To find a crystal among 13 crystals that contain zinc with an elastic constant C11 of 84 GPa, within 10 GPa, the candidates were calculated one by one with SevenNet-0, using SevenNet. The table below lists the formation energy of the candidates, as obtained in earlier calculations.

\begin{tabular}{lrr}
\hline
candidate & structure & formation energy (eV/atom) \\
\hline
ZnSn3Te4 & Pm-3m & -0.2541 \\
MgZnNF & P-6m2 & -1.2343 \\
ZnHgTeS & R3m & -0.3120 \\
MgZnSiGeO6 & R3 & -2.1544 \\
Sc2Zn2CdO6 & R3m & -2.2752 \\
Zr4ZnGeC2 & P-6m2 & -0.7125 \\
Zn2Be2SeS3 & P3m1 & -0.8407 \\
Li2Zn2PN & R3m & -0.3165 \\
K2ZrZnSe4 & F-43m & -0.7804 \\
MgZnCd2O4 & P-4m2 & -1.5263 \\
HfZn2GeO6 & R3 & -2.0971 \\
MgZnGe2O6 & R3 & -1.8800 \\
Zn2GaPt & F-43m & -0.2954 \\
\hline
\end{tabular}

Among crystals that contain zinc, earlier results had shown that a higher formation energy was mostly accompanied by a lower elastic constant C11. I used this to choose the next candidate.

The search began with MgZnCd2O4, which gave 160 GPa.

The result was too high. A candidate with a higher formation energy was therefore chosen, Zn2Be2SeS3 at −0.8407 eV/atom, and it gave 115 GPa.

A straight line through the last two results placed the target at a formation energy of about −0.3684 eV/atom. Of the remaining candidates, Li2Zn2PN came nearest, with −0.3165 eV/atom, and gave 83 GPa.

This crystal met the target within the tolerance, which concluded the search after three runs.